This part of the data set records a search for the strain along [0001] under uniaxial stress that brings the band gap of Al2GaB2N5 (R3m) to 2.920 eV, to within 0.020 eV, using calculations with PBE in VASP. Runs can be carried out at -3.6, -2.4, -1.2 and 0 % and at no other settings.

The first run, at 0 %, gives 2.883 eV.

The search began at one end of the settings, where the result turned out too low. Only one direction was left open after that, and the following run, at −1.2 %, gave 2.974 eV. Although the target of 2.920 eV lies between the results of −1.2 % and 0 %, which are neighbours among the available settings, neither result is within the tolerance, so no setting was found. Of the two, 0 % is closer, at 2.883 eV, and a straight line through both results reaches the target near −0.5 %.